Pressure required for a target density of MoTe2O9 (P4/mmm)

At which pressure does the density of MoTe2O9 (P4/mmm) reach 5.03 g/cm³, within 0.01 g/cm³? Calculations with MACE-MPA-0 in MACE 0.3.16 answer this. The accessible settings are limited to 0, 2.5, 5 and 7.5 GPa.

A first run at 0 GPa yields 4.87 g/cm³. So far the value is too low, and pressure raises the density. This points to 2.5 GPa, which gives 4.95 g/cm³.

A linear estimate from the last two runs puts the target near 5.0 GPa. The closest setting available is 5 GPa, which gives 5.02 g/cm³. The result is within the tolerance, so the search stops here, after three runs.